Among 16 crystals of three elements, the goal is a band gap of 2.99 eV, within 0.30 eV. Candidates are calculated individually with HSEsol using VASP. All structures used here come from an earlier relaxation with r2SCAN. As a guide, the mean atomic mass of all candidates is listed here.

| candidate | structure | mean atomic mass (u) |
|---|---|---|
| ZnGeAs2 | Aem2 | 72.0 |
| ZrHf3O8 | Amm2 | 62.9 |
| SiCO4 | Imm2 | 17.3 |
| Zn5Cd3S8 | P3m1 | 57.5 |
| TaCu3S4 | P-43m | 62.5 |
| Na3AlF6 | Fm-3m | 21.0 |
| AlGaBi2 | I-42d | 128.7 |
| MgV2O6 | C2/m | 24.7 |
| Ca3SeO2 | P-3m1 | 38.5 |
| NaCrSe2 | R-3m | 58.2 |
| ScNbO4 | Cmmm | 33.6 |
| MgSnO2 | P4_2mc | 43.8 |
| Zn4SeS3 | Pm | 54.6 |
| Ge3Te2Se | C2/m | 92.0 |
| GaInSe3 | P6_3/mmc | 84.3 |
| HfSnO4 | I4_1/amd | 60.2 |

In crystals of three elements, the mean atomic mass and band gap have tended to move in opposite directions in earlier results: a higher mean atomic mass mostly means a smaller band gap. That guides the search. For the first calculation I took Na3AlF6. The result is 8.30 eV. Since the result is too high, I moved to a crystal with a higher mean atomic mass, namely GaInSe3 (84.3 u), which gives 0.00 eV. A straight line through the last two results puts the target at a mean atomic mass of about 61.5 u. Of the remaining candidates, TaCu3S4 is closest, at 62.5 u, and it gives 2.96 eV. That is within tolerance, so this crystal is the answer to the search.